### A survey of films with (001) faces that contain oxygen in pursuit of a target electron affinity

One at a time, 13 films with (001) faces that contain oxygen are examined with PBEsol in VASP to find a crystal whose electron affinity comes to 2.1 eV, within 0.2 eV.

Earlier calculations provide the band gap of each candidate, as listed below.

```
candidate	crystal structure	film	band gap (eV)
GeSnO4(001)	P2_1/c	7.6 Å	1.0
ScNbO4(001)	P2/c	7.6 Å	2.8
BiPO4(001)	Cmcm	10.8 Å	3.9
Ba2CuP2O8(001)	–	13 Å, O at the surface	0.5
LaNbO4(001)	I4_1/a	5.7 Å	4.2
BaO2(001)	I4/mmm	6.9 Å	2.3
BaLa2ZrO6(001)	P2_1/c	12.0 Å	2.7
Na2SO4(001)	Fddd	12.3 Å	4.9
TiGeO4(001)	P-42_1m	5.9 Å	2.9
ZnO(001)	rock salt	10.7 Å	0.8
Li2CO3(001)	C2/c	8.4 Å	5.1
BaLa2HfO6(001)	–	9 Å, La at the surface	3.0
SrZnO2(001)	Pnma	5.6 Å	2.3
```

The choice of candidates is guided by a trend seen in earlier results for films with (001) faces that contain oxygen, in which a larger band gap is mostly accompanied by a smaller electron affinity.

Beginning with GeSnO4(001), the electron affinity is found to be 6.2 eV. With the value above the target, Na2SO4(001) is chosen for its larger band gap of 4.9 eV. Its result is 2.1 eV. The search is complete: Na2SO4(001) gives 2.1 eV, close enough to 2.1 eV. In total, two runs were needed.